This entry tracks a search for the pressure that brings the maximum zone-centre phonon frequency without LO shift of Cu (hcp) to 292 cm⁻¹, within 2 cm⁻¹, using PBEsol calculations in VASP. Bear in mind that we can only look at 0, 3, 6 and 9 GPa, since those are the settings for which runs can be done here.

The search begins at 3 GPa, which gives 272 cm⁻¹. The result lies below the target. To learn which way to move, a second run was made at 0 GPa, and it gives 260 cm⁻¹. A straight line through the last two runs reaches the target at about 8.0 GPa. The nearest available setting is 9 GPa, which gives 292 cm⁻¹. At 9 GPa the result is 292 cm⁻¹, close enough to 292 cm⁻¹. The search took three runs.